Selecting by band gap among crystals of space group R-3m

I sought, among 14 crystals of space group R-3m, a crystal with a band gap of 0.33 eV within 0.06 eV. The band gap was computed with LDA in ABINIT, one candidate at a time. Before these calculations, I relaxed the structures with a different method, PBEsol.

The table below gives the mean atomic mass of every candidate, which was known before the search began.

| candidate | mean atomic mass (u) |
|---|---|
| Al3Ag | 47 |
| AgBiTe2 | 143 |
| Zr3Si3N8 | 34 |
| AgBiSe2 | 119 |
| NaSbN2 | 43 |
| AgInTe2 | 119 |
| AgBiO2 | 87 |
| YAl3N4 | 28 |
| Al4C3 | 21 |
| YTlTe2 | 137 |
| AgBiS2 | 95 |
| Ni3Pb2S2 | 94 |
| Ba2CuBrO2 | 75 |
| NaTaN2 | 58 |

For crystals of space group R-3m, previous results indicate that the band gap is mostly smaller when the mean atomic mass is higher. This tells me which candidate to take next.

A first calculation, for Ba2CuBrO2, gives 2.20 eV. Too high. The next choice is therefore AgBiTe2, with a higher mean atomic mass of 143 u. Its result is 0.00 eV. A straight line through the last two results puts the target at a mean atomic mass of about 133 u. Of the remaining candidates, YTlTe2 comes nearest, at 137 u, and it gives 0.31 eV. I stop here, since this crystal meets the target of 0.33 eV.